This section determines the biaxial strain in the (0001) plane at which Zn2SeS (P3m1) has a density of 4.959 g/cm³, within 0.010 g/cm³, using LDA in VASP 6.6.1. Calculations can only be run at 0, +0.75, +1.5 and +2.25 %.

The search begins at 0 %, which gives 4.981 g/cm³. Because stretching a crystal usually lowers its density, a value that is too high calls for a move toward +1.5 %. The run there gives 4.879 g/cm³. The target lies between the results at 0 % and +1.5 %, so the next run is at +0.75 %, between them. It gives 4.929 g/cm³. Neither 0 % nor +0.75 % comes within the tolerance, although their results enclose 4.959 g/cm³ and no setting lies between them. Of the two, 0 % is closer, with 4.981 g/cm³. Interpolating linearly gives about +0.32 % as the point where 4.959 g/cm³ would be reached.